Search among 11 crystals that contain gold for one with a transverse speed of sound of 1.9 km/s, with a tolerance of 0.1 km/s. The transverse speed of sound of each candidate is calculated in turn, with PBE in VASP.

For guidance, the table gives the known mean atomic mass of every candidate.

```
candidate,mean atomic mass (u)
AuPd3 (Cu3Au type),129
CoAu (P4/mmm),128
AlGaAu (half-Heusler),98
In3Au (P4/mmm),135
K4AgAuSb2 (C2/m),88
AuPt (R-3m),196
Ti3AuC (Pm-3m),71
SrAu2 (P6/mmm),161
AlAuC2N4 (C2/m),38
Ni2AuIr (Pmmm),127
Ga2Au (antifluorite),112
```

For crystals that contain gold, past results show a higher mean atomic mass usually together with a lower transverse speed of sound. Candidates are picked accordingly.

First candidate: Ni2AuIr, with a transverse speed of sound of 2.2 km/s. With the value too high, In3Au comes next for its higher mean atomic mass of 135 u, and it gives 0.8 km/s. The result lies below the target, so the search moves to a lower mean atomic mass. CoAu, at 128 u, gives 1.9 km/s. Close enough to 1.9 km/s. This crystal is the one, found after three runs.